### Finding the pressure that gives HfO2 (P4_2/nmc) a target lattice parameter c

At which pressure does the lattice parameter c of HfO2 (P4_2/nmc) come to 5.200 Å, within 0.005 Å? Calculations with PBE in Quantum ESPRESSO answer this. Results are available for 0, 2, 4 and 8 GPa, and nowhere in between.

At 4 GPa, the starting run gives 5.183 Å. So far the result is too low, and pressure usually shortens the lattice parameters. This points to 2 GPa as the next setting. It gives 5.210 Å. Neither 2 GPa nor 4 GPa gives a result within the tolerance, even though these neighbouring settings enclose the target of 5.200 Å. The better of the two is 2 GPa, at 5.210 Å. A linear estimate between them puts the target at about 2.7 GPa.